How I found the share of Zn replaced by Mg for a chosen lattice parameter a in Zn5Cd3Se3S5 (Cm)

To find the share of Zn replaced by Mg that brings the lattice parameter a of Zn5Cd3Se3S5 (Cm) to 27.497 Å (within 0.030 Å), I ran a series of PET-MAD-S 1.6 calculations in UPET 0.3.1. For this I'm restricted to runs at 0, 20, 60, 80 and 100 %.

First I tried 100 %. That gives 27.744 Å. With the first run placed at one end of the range of settings and its result too high, all remaining candidates lie on a single side. Among them, 60 % comes next, and it gives 27.495 Å. Since this is within the tolerance, I ended the search here.